Crystals that contain aluminium: looking for a given band gap

We are looking for a crystal among 12 crystals that contain aluminium whose band gap is 1.16 eV, give or take 0.10 eV. Each candidate is calculated separately with PBEsol in SIESTA.

Each candidate comes with a known mean atomic mass, listed below.

| candidate | structure | mean atomic mass (u) |
|---|---|---|
| La2LuAlO6 | P4/mmm | 57.58 |
| AlCoAgPt | F-43m | 97.22 |
| KAlO2 | Fd-3m | 24.52 |
| AlIn3P4 | Cm | 61.92 |
| ScAl2GaIn2N6 | Cm | 40.19 |
| Al4GaInAs6 | P3m1 | 61.83 |
| Al3Ag | R-3m | 47.20 |
| LaAlO3 | I4/mcm | 42.78 |
| SrAl2Si2 | P-3m1 | 39.55 |
| LiAlO2 | R3m | 16.48 |
| AlGa3InSb5 | R3m | 95.98 |
| Al2GaIn4BSb8 | Cm | 97.99 |

Among crystals that contain aluminium, a higher mean atomic mass mostly goes with a smaller band gap, according to earlier results. That helps us decide which candidate to try.

The first candidate is LaAlO3, and its band gap comes out as 3.46 eV. Since the result is too high, the next candidate should have a higher mean atomic mass. We take AlGa3InSb5 (95.98 u) and get 0.00 eV. Since the result is too low, the next candidate should have a lower mean atomic mass. We take AlIn3P4 (61.92 u) and get 1.18 eV. This is the one we were looking for, found after three runs.